### Tuning the volume per atom of Sn (I4_1/amd) by strain along [001] under uniaxial stress

Calculations with r2SCAN, run in VASP 6.6.1, were set up to find the strain along [001] under uniaxial stress at which the volume per atom of Sn (I4_1/amd) reached 27.493 Å³, give or take 0.010 Å³. Only a fixed set of settings was available for the simulations: -1, -0.5, 0, +0.5 and +1 %.

At -0.5 %, the starting point, the result was 27.545 Å³. With the current value too high, the search drew on a basic fact: stretching a crystal usually gives it more volume. Following it, the next run was made at -1 % and gave 27.491 Å³. This matched 27.493 Å³ closely enough, and the search was complete.